Calculations with rev-vdW-DF2 in VASP are used to find the biaxial strain in the (0001) plane for which GeSb2Te2Se2 (R3m) attains an in-plane stress of -1.231 GPa, to within 0.100 GPa. The settings considered here are restricted to -1.6, -0.8, +0.8 and +1.6 %.

An initial run is made at +1.6 % and results in 1.174 GPa. It is known that more stretching needs more tensile stress. With the current value too high, the calculation was therefore repeated at +0.8 %, which yielded 0.599 GPa. A linear estimate from the last two runs places the target near -1.75 %. The closest setting available is -1.6 %, and it yields -1.294 GPa. The search ends at -1.6 %, which gives -1.294 GPa and satisfies the target, after three runs.

The calculations are summarised below in the order of their execution.

| strain (%) | in-plane stress (GPa) |
|---|---|
| 1.6 | 1.174 |
| 0.8 | 0.599 |
| -1.6 | -1.294 |